Exercise: adjusting the biaxial strain in the (001) plane to set the mean nearest-neighbour distance of GeSnO4 (Pnc2)

At what biaxial strain in the (001) plane does the mean nearest-neighbour distance of GeSnO4 (Pnc2) reach 1.903 Å, to within 0.003 Å? We answer this with calculations using PET-MAD-S 1.6+D3(BJ) in UPET 0.3.1. Calculations are possible at -3, -1.5, 0, +1.5 and +3 %, but not at any setting in between.

The first run, at 0 %, gives 1.887 Å.

The current value is too low, and stretching a crystal usually moves its atoms apart. This points towards +1.5 %, where the result is 1.903 Å. That is within the tolerance, so the search finishes after two runs.